Which of 11 crystals of space group Fm-3m that contain tungsten has a density of states near the Fermi level of 0.634 states/eV per atom, within 0.050 states/eV per atom? The density of states near the Fermi level is calculated for one candidate at a time with PBEsol in GPAW. Before the search begins, the volume per atom of each candidate is taken from earlier calculations and listed in the table that follows.

\begin{tabular}{lr}
\hline
candidate & volume per atom (Å³) \\
\hline
ReWPb2O6 & 12.51 \\
AlW3 & 15.36 \\
Rb2TlWF6 & 20.05 \\
K2TlWF6 & 19.82 \\
Cs2TlWF6 & 20.54 \\
FeW3 & 14.62 \\
AgW3 & 15.92 \\
Sr2CuWO6 & 12.30 \\
Ba2ReWO6 & 12.93 \\
Ba2NiWSe6 & 23.96 \\
Ba2NiWS6 & 20.72 \\
\hline
\end{tabular}

For crystals of space group Fm-3m that contain tungsten, earlier results indicate that the density of states near the Fermi level is mostly higher where the volume per atom is larger. The search uses this to decide which candidate to try.

The first crystal to be calculated is Ba2ReWO6, and the result is 0.333 states/eV per atom. The last result falls short of the target, so FeW3 is calculated next, with a larger volume per atom of 14.62 Å³. It gives 0.610 states/eV per atom. With this result inside the tolerance, the crystal is identified, and the workflow stops after two runs.